The aim was a strain normal to the plane of -0.48 % for Li4NiPdAs4 (C2/m), within 0.06 %, by adjusting the biaxial strain in the (001) plane. All runs were PET-OMAD-S calculations in UPET. We can run at -1, -0.5, +0.5 and +1 %, but not at anything in between or beyond those.

The first run, at -1 %, gave 0.69 %. Because a crystal that is stretched in a plane usually gets thinner across it, a value that is too high tells you which side of the range to search. I therefore went to -0.5 % and got 0.26 %. A linear estimate from the last two points puts the target at roughly +0.36 %, so the next run was at +0.5 %, the closest available setting, giving -0.23 %. Going by a straight line through the two most recent runs, the target should lie near +1.01 %. I used the nearest available setting, +1 %, which gave -0.46 %. That falls within the tolerance, so no further runs were needed.